Which of these 10 crystals that contain gallium reaches a density of 4.390 g/cm³, within 0.040 g/cm³? Candidates are calculated singly with RPBE+D3 in VASP.

Each candidate's mean atomic mass is available from the start:

| candidate | mean atomic mass (u) |
|---|---|
| GaInSb2 (P3m1) | 107 |
| GaAlSb2 (R3m) | 85 |
| GaInCu2Se4 (I-4) | 78 |
| Ga2TeSe (R3m) | 87 |
| GaAlP2 (R3m) | 40 |
| GaAlAs2 (R3m) | 62 |
| GaInSb2 (R3m) | 107 |
| GaAs (zinc blende) | 72 |
| AlGaIn2Se6 (P-6m2) | 80 |
| LaGaTe3 (P3m1) | 118 |

Earlier results for crystals that contain gallium show that a higher mean atomic mass mostly goes with a higher density. This guides the choice.

1. Calculating GaAlSb2 first yields a density of 4.759 g/cm³.
2. This is too high, so a crystal with a lower mean atomic mass comes next: GaAs, with a mean atomic mass of 72 u. It gives 5.132 g/cm³.
3. GaAs goes the wrong way, contrary to the rule of thumb. So mean atomic mass is not the whole story. We go on. Since the value is too high, GaAlP2 follows, its mean atomic mass being lower at 40 u. It yields 3.201 g/cm³.
4. The last two results, on a straight line, meet the target at a mean atomic mass of about 60 u. Nearest among those left: GaAlAs2, 62 u, giving 4.397 g/cm³.

This crystal meets the tolerance and ends the search.